## CdHgTeS (P3m1): finding the biaxial strain in the (0001) plane that gives the wanted volume per atom

Question: at which biaxial strain in the (0001) plane does the volume per atom of CdHgTeS (P3m1) reach 30.74 Å³, within 0.04 Å³? Calculations with PET-OMat-S+D3(BJ) in UPET are used to find out. We can set up runs at -0.8, 0, +0.8 and +1.6 % and at no other setting.

At 0 % the result is 30.21 Å³. So far the value is too low. Known from physics: stretching a crystal usually gives it more volume. Next run uses +1.6 % and gives 30.74 Å³. This meets the target of 30.74 Å³. Search ends.